Using the unnamed code with PBE, we search for the thickness of a film with (100) faces at which the mean nearest-neighbour distance of ZrSO (P4/nmm) equals 2.26 Å within 0.01 Å. Calculations can only be run at the following settings: 3.6, 9, 14.4 and 19.9 Å.

At 19.9 Å, the first calculation gives 2.34 Å. At the extreme setting the value is too high. With no setting further out to try, the search has to continue on the opposite side, and 14.4 Å is the next candidate. Its result is 2.33 Å. We are getting closer but have not yet reached the target. A run further on, at 9 Å, gives 2.30 Å. That moved the value the right way, though not far enough. Going further, to 3.6 Å, gives 2.26 Å. This result is close enough to the target, so no further runs are needed.